The aim is to determine at which pressure the lattice parameter a of SrHfP2 (R-3m) reaches 3.820 Å, within 0.001 Å. This is addressed with calculations at the LDA level in VASP. Calculations are available only at 0, 0.5, 1, 1.5 and 2 GPa.

The search begins at 0.5 GPa, where the result is 3.813 Å.
So far the result is too low. It is known that pressure usually shortens the lattice parameters. The search therefore moves to 0 GPa, and the result there is 3.820 Å.
This lies within the tolerance, and no further runs are required.